## Dependence of the volume per atom of FeNi2TeO6 (R3) on the biaxial strain in the (0001) plane and search for a target value

Runs at different values of the biaxial strain in the (0001) plane were performed with PET-OMat-S in UPET 0.3.1 in order to bring the volume per atom of FeNi2TeO6 (R3) to 10.879 Å³, within 0.030 Å³. The set of settings for which runs are possible is limited to -2, -1, 0, +1 and +2 %.

The first calculation, at 0 %, gives 11.017 Å³. It is known that stretching a crystal usually gives it more volume. With the value so far too high, -2 % was therefore calculated next, giving 10.760 Å³.

A straight line through the last two results reaches the target at about -1.1 %. The nearest available setting, -1 %, gives 10.883 Å³. The target value, 10.879 Å³, is thus reached within the tolerance, and the search was stopped.